# The Young's modulus of crystals of space group Amm2 compared with a target value

Which of 10 crystals of space group Amm2 has a Young's modulus of 41 GPa, within 10 GPa? The Young's modulus is calculated for one candidate at a time, with PET-OMat-S in UPET. Values of the mean nearest-neighbour distance from earlier calculations are given below for all candidates.

```
candidate,mean nearest-neighbour distance (Å)
FeCo3Ni4B4,2.11
ZrWSi2Ge2,2.74
Cd3HgTeSeS2,2.64
Ti3Ga2Pd3B,2.46
Co9Ag,2.45
MnFeCo3Pd3,2.55
Pd5PtGe3,2.54
K4Li2AsP,2.92
Ca2AuGe,3.01
NbWMoC3,2.21
```

In the earlier results for crystals of space group Amm2, the Young's modulus was mostly lower for crystals whose mean nearest-neighbour distance is larger. This trend guided the order in which candidates were examined.

The calculation for the first candidate, Ti3Ga2Pd3B, yields 148 GPa.

A crystal with a larger mean nearest-neighbour distance is required, as the last value is too high. Cd3HgTeSeS2, whose mean nearest-neighbour distance is 2.64 Å, yields 37 GPa.

The target 41 GPa is thereby met, so this crystal was taken as the one looked for.